For Ca2PI (R-3m), we look for the pressure that brings the density to 3.947 g/cm³, within 0.030 g/cm³. Each run uses optB88-vdW in VASP. We can only run calculations at 0, 2, 4 and 8 GPa, so those are the settings we have to work with.

At 0 GPa, our first calculation gives 3.371 g/cm³. Right now we are too low. Here the physics helps: pressure raises the density. That points us to 4 GPa, which gives 3.688 g/cm³. Fitting a straight line to the last two results, we land at roughly 7.3 GPa. The closest setting is 8 GPa, and there we get 3.938 g/cm³. Close enough: the result sits within the tolerance, so the search ends here.